**Finding a crystal with a given volume per atom among crystals that contain indium**

Among 13 crystals that contain indium, which one has a volume per atom of 9.7 Å³, within 0.5 Å³? Calculations with PBEsol in VASP check one candidate at a time. The candidates and their known mean atomic mass are listed here.

| candidate | mean atomic mass (u) |
|---|---|
| AlIn3As2P2 (Cmm2) | 72.90 |
| ScIn2SbTe3Se3 (Imm2) | 101.61 |
| In6Sb5As (P3m1) | 114.39 |
| ZrIn (CsCl type) | 103.02 |
| LiIn2Bi (Heusler) | 111.39 |
| InBi (zinc blende) | 161.90 |
| In4N3Cl3 (Cm) | 60.77 |
| KGaIn2 (F-43m) | 84.62 |
| Al5InAs6 (P31m) | 58.27 |
| AlGaIn2Se4 (Pm) | 80.28 |
| InHgS2 (P6_3/mmc) | 94.88 |
| AlGa2In2As5 (Imm2) | 77.07 |
| Mg4AlInB12 (Immm) | 20.49 |

The rule for crystals that contain indium is simple. A higher mean atomic mass mostly comes with a larger volume per atom. So mean atomic mass guides the search.

We begin with ScIn2SbTe3Se3 and get 27.2 Å³.

Too high. Next is Mg4AlInB12, whose mean atomic mass is lower (20.49 u). The result is 9.5 Å³.

The result meets 9.7 Å³. This is the crystal we sought, found after two runs.